Which crystal has a formation energy of −0.70 eV/atom, within 0.04 eV/atom? There are 10 crystals that contain tantalum to choose from. We calculate the formation energy for one at a time, with PBEsol in VASP. The table lists the volume per atom for each candidate. These values come from earlier calculations.

| candidate | structure | volume per atom (Å³) |
|---|---|---|
| Ta2WMoN4 | P3m1 | 10.3 |
| TaAlW | P-6m2 | 16.5 |
| TaNb5P6 | R3 | 18.8 |
| TaAlFe2 | Heusler | 12.5 |
| MgTa3 | Pm-3n | 17.9 |
| HfTi2TaSi4 | Pmmm | 15.2 |
| Ta2Mo | Fmmm | 16.8 |
| TaWCN | P31m | 10.5 |
| Ta2VB6 | R-3m | 8.7 |
| TaSiGe2 | P-4m2 | 23.0 |

What do earlier results tell us? For crystals that contain tantalum, the formation energy is mostly higher when the volume per atom is larger. We pick candidates with this in mind.

The search begins with TaNb5P6, which gives −0.18 eV/atom. The value exceeds the target. Next is HfTi2TaSi4, with a smaller volume per atom, namely 15.2 Å³. The calculation gives −0.51 eV/atom. Fit a straight line to the last two results. The target then lies at a volume per atom of roughly 13.1 Å³. So we take TaAlFe2, whose volume per atom is 12.5 Å³. It gives −0.50 eV/atom. The value for TaAlFe2 went away from the target. The volume per atom is clearly not the only factor. The search continues. We are too high. A crystal with a smaller volume per atom should help. TaWCN has 10.5 Å³ and gives −0.70 eV/atom. So this is the crystal we wanted. The search took four runs.